### Searching crystals of three elements for a wanted formation energy

Goal: find a crystal among 13 crystals of three elements with a formation energy of -1.29 eV/atom ± 0.08 eV/atom. Each candidate gets its own LDA run in SIESTA 5.4.2.

We already have the mean nearest-neighbour distance for all candidates from earlier calculations:

```
candidate,mean nearest-neighbour distance (Å)
Ga3InTe4 (I-42m),2.8371
W3MoO12 (R-3),1.8900
LiAgCl2 (R-3m),2.5695
Co2NiS4 (spinel),2.1464
ZnGeN2 (P3m1),1.8679
Mg2SeS (F-43m),2.4791
GeSnO4 (Cmmm),1.9285
VSnO2 (R-3m),2.0866
Cd2HgF6 (Immm),2.3045
Sc2SnTe4 (R-3m),2.9102
SrFe2As2 (I4/mmm),2.4653
InTlBi2 (P4/mmm),3.2895
ZnSn3O4 (P-1),2.0861
```

Among crystals of three elements, a larger mean nearest-neighbour distance has mostly gone with a higher formation energy in earlier results, so the search uses that as a guide.

1. First candidate: Cd2HgF6. Its formation energy comes out at -2.22 eV/atom.
2. Too low. Going to a larger mean nearest-neighbour distance, I picked Sc2SnTe4 (2.9102 Å), which gives -0.92 eV/atom.
3. A straight line through the last two results puts the target at a mean nearest-neighbour distance of about 2.7378 Å. Among the remaining candidates, Ga3InTe4 comes nearest, at 2.8371 Å. It gives -0.20 eV/atom.
4. With Ga3InTe4, the result moved off target despite its mean nearest-neighbour distance. The search goes on. Since the value exceeds the target, a candidate with a smaller mean nearest-neighbour distance is chosen, namely Mg2SeS (2.4791 Å). The calculation yields -1.39 eV/atom.
5. That's too low, so next is a crystal with a larger mean nearest-neighbour distance: LiAgCl2, at 2.5695 Å. It gives -1.32 eV/atom.

That matches the target of -1.29 eV/atom, and the search is done after five runs.